The mean nearest-neighbour distance of Sr2TiNbO6 (P4/mmm) is to be brought to 2.1565 Å, within 0.0007 Å. The required biaxial strain in the (001) plane is found by runs with MACE-MPA-0, done in MACE. Runs are possible only at 0, +0.75, +1.5 and +2.25 %.

The search is started at 0 %. The result is 2.1462 Å.

The present value is too low. The side to search is set by a known relation: stretching a crystal usually moves its atoms apart. Accordingly +1.5 % is used. It yields 2.1564 Å.

This lies within the tolerance of the target. The search is finished after two runs.